Which strain along [111] under uniaxial stress gives Mg3ZnO4 (Pm-3m) the band gap we want

Goal: find the strain along [111] under uniaxial stress at which the band gap of Mg3ZnO4 (Pm-3m) is 2.15 eV, give or take 0.01 eV. The calculations are done with PBEsol in VASP. Runs can only be done at the following settings: -1.2, 0, +1.2 and +2.4 %.

The first run, at 0 %, gives 2.19 eV. That is too high, and from one run we cannot tell which way to go, so the second run is at +2.4 %. It gives 2.10 eV. A linear estimate from the last two runs gives about +1.1 %. The nearest setting we can use is +1.2 %, and it gives 2.15 eV. This falls inside the tolerance, so the search is finished.